We seek, among 10 films that contain gallium, a crystal with a surface energy of 0.710 J/m². A deviation of 0.040 J/m² is accepted. Each candidate is calculated separately with PET-OMAD-S, using UPET 0.3.1. The mean nearest-neighbour distance of each candidate is known from earlier calculations. The values are listed below.

| candidate | crystal structure | film | mean nearest-neighbour distance (Å) |
|---|---|---|---|
| GaCuTeSe(010) | Cc | 12.3 Å | 2.42 |
| Ga3InAs2P2(010) | Cm | 8.0 Å | 2.39 |
| Al2GaAs2N(100) | Imm2 | 5.7 Å | 2.06 |
| AlGaO3(001) | C2/m | 5.5 Å | 1.90 |
| Al3Ga2(010) | Immm | 10.3 Å | 2.83 |
| Al3Ga2SbAs4(11-20) | R3m | 6.1 Å | 2.47 |
| GaInN2(010) | Cm | 15.1 Å | 1.97 |
| Ga4C3(11-20) | R-3m | 8.4 Å | 1.98 |
| LiMg2Ga(110) | Heusler | 4.6 Å | 2.83 |
| GaAlSb2(11-20) | R3m | 4.4 Å | 2.61 |

The choice is guided by a trend. For films that contain gallium, those with a larger mean nearest-neighbour distance mostly show a lower surface energy.

We begin with Ga4C3(11-20). The result is 1.496 J/m². The result lies above the target. We therefore turn to a crystal with a larger mean nearest-neighbour distance: Al3Ga2SbAs4(11-20), at 2.47 Å. Its value is 0.677 J/m². This is the crystal we were looking for.